# Tuning the minimum direct gap of SnO2 (P6_3mc) by biaxial strain in the (0001) plane

This section locates, by PBE0@PBE calculations in GPAW, the biaxial strain in the (0001) plane for which the minimum direct gap of SnO2 (P6_3mc) equals 3.705 eV within 0.080 eV. Prior to these calculations, the structures were relaxed with PBE+D3(BJ). Calculations are available only at 0, +1.5, +3 and +4.5 %.

At +4.5 %, the first calculation yields 2.578 eV. At the extreme setting the first result was too low, which leaves settings on one side only. The next run, at +1.5 %, gave 3.458 eV. A straight line through the last two runs reaches the target at about +0.7 %. The nearest available setting, 0 %, gives 3.846 eV. The target of 3.705 eV lies between the results for 0 % and +1.5 %, which are neighbouring settings, but neither is within the tolerance. The closer one is 0 %, with 3.846 eV. Linear interpolation between the two reaches the target at about +0.5 %.

In order of execution, the runs are as follows.

| strain (%) | minimum direct gap (eV) |
|---|---|
| 4.5 | 2.578 |
| 1.5 | 3.458 |
| 0 | 3.846 |